Finding the biaxial strain in the (0001) plane that gives MgZnO2 (R3m) a target volume per atom

At which biaxial strain in the (0001) plane does the volume per atom of MgZnO2 (R3m) come to 12.139 Å³, within 0.020 Å³? Calculations with rigid-ion Morse in LAMMPS 22 Jul 2025 answer the question. A run is possible at 0, +1, +2 and +3 %, and at no setting in between or beyond.

At 0 %, the first calculation yields 11.880 Å³. Because the value is too low and stretching a crystal usually gives it more volume, the search chooses +2 % next. That run returns 12.151 Å³.

That matches the target of 12.139 Å³ within the tolerance, and the search ends after two runs. Interpolated between the runs, exactly 12.139 Å³ corresponds to about +1.91 %.